### Searching crystals of space group P-6m2 for a given Fermi velocity

The task: find, among 10 crystals of space group P-6m2, a crystal whose Fermi velocity is 5.88 ×10⁵ m/s within 0.20 ×10⁵ m/s. We run MS2 in GPAW, one candidate at a time. Structure relaxation was done first, with PBEsol, and the values here build on those structures. For all candidates the mean atomic mass is known in advance:

```json
[
  {"candidate": "Co3Pd", "mean atomic mass (u)": 71},
  {"candidate": "TiMoN2", "mean atomic mass (u)": 43},
  {"candidate": "Ni2AsP", "mean atomic mass (u)": 56},
  {"candidate": "TaMoN2", "mean atomic mass (u)": 76},
  {"candidate": "TiWN2", "mean atomic mass (u)": 65},
  {"candidate": "TiTaSi2", "mean atomic mass (u)": 71},
  {"candidate": "Zn2AsI", "mean atomic mass (u)": 83},
  {"candidate": "Co3Rh", "mean atomic mass (u)": 70},
  {"candidate": "TiNbN2", "mean atomic mass (u)": 42},
  {"candidate": "Fe2CoNi", "mean atomic mass (u)": 57}
]
```

The choice follows a trend seen for crystals of space group P-6m2. Earlier results show that a higher mean atomic mass mostly comes with a higher Fermi velocity. We start with Fe2CoNi: 2.74 ×10⁵ m/s. Since that is too low, we choose Zn2AsI, with a higher mean atomic mass of 83 u, and obtain 5.96 ×10⁵ m/s. This is the crystal we were after, found after two runs.